**Screening crystals of 5 elements for a given band gap**

This brief looks among 9 crystals of 5 elements for one with a band gap of 4.7 eV, with a tolerance of 0.2 eV. Runs use PBE0@PBE in GPAW 26.7.0, one candidate at a time. All calculations start from structures relaxed with PBEsol.

The table shows the mean atomic mass, which is known for all candidates.

| candidate | mean atomic mass (u) |
|---|---|
| SrLi2TaNbO7 (I4mm) | 40.6 |
| ZrSi4GeSn2O16 (Fmmm) | 32.1 |
| ZrHfW2N4O4 (Cm) | 63.1 |
| MgZnCd2Te2Se2 (P1) | 91.0 |
| HfSiGeSnO8 (I-4) | 43.8 |
| CaLiSiHO4 (P2_1) | 17.5 |
| Na2H6SeSO10 (P1) | 16.2 |
| SiGeSnPbO8 (P2) | 46.2 |
| RbPTeH2O3 (Cm) | 36.8 |

I rely on a trend from earlier results for crystals of 5 elements: those whose mean atomic mass is higher mostly have a band gap that is smaller.

The first candidate is SiGeSnPbO8, and its band gap comes out as 3.2 eV. That is too low, so I turn to a crystal with a lower mean atomic mass: ZrSi4GeSn2O16, at 32.1 u. It gives 5.1 eV. From a straight line through the two latest results, the target lies near a mean atomic mass of 35.1 u. RbPTeH2O3, with 36.8 u, is closest and gives 4.7 eV. The result is close enough to 4.7 eV. I take this crystal as the answer.